### Finding the thickness of a film with (100) faces that gives ZrO2 (P4_2/nmc) a chosen surface energy

The task is to find the thickness of a film with (100) faces at which ZrO2 (P4_2/nmc) has a surface energy of 0.95 J/m², within 0.01 J/m². The calculations use PBEsol in VASP 6.6.1. Results can be obtained at 3.6, 7.2, 10.8 and 14.3 Å only.

The search starts at 14.3 Å. The result is 1.23 J/m². The first run used an end setting. Its result is too high. So the remaining candidates all lie on one side. The run at 10.8 Å comes next. It yields 1.18 J/m².

The value moved the right way but is still short of the target. Going on to 3.6 Å gives 0.95 J/m². This is within the tolerance of the target. The search ends with three runs in total.